### Screening single layers for a chosen effective electron mass

The task is to find, among 11 single layers, a crystal with an effective electron mass of 0.585 mₑ, give or take 0.020 mₑ. We compute the candidates one by one with GLLB-SC in GPAW. The relaxed structures come from PBEsol.

The table lists the minimum direct gap of each candidate from earlier calculations.

```
candidate      minimum direct gap (eV)
CdS                               3.20
BiSb3S6                           1.73
GeSnBi4Se8                        1.36
Sn3SO6                            3.92
Ba3SO6                            7.03
Pb3SO6                            4.81
SbCl3                             4.59
Sb2As2Te2SeS3                     1.44
GeSnBi4S8                         1.50
GaBCO                             2.83
GeSnBi4Te8                        1.52
```

We use a trend from earlier results for single layers: where the minimum direct gap is larger, the effective electron mass is mostly larger. First candidate: GeSnBi4Se8, with 0.141 mₑ. Since the result is too low, the next candidate has a larger minimum direct gap: Pb3SO6, at 4.81 eV, giving 0.598 mₑ. That matches 0.585 mₑ. The search ends after two runs.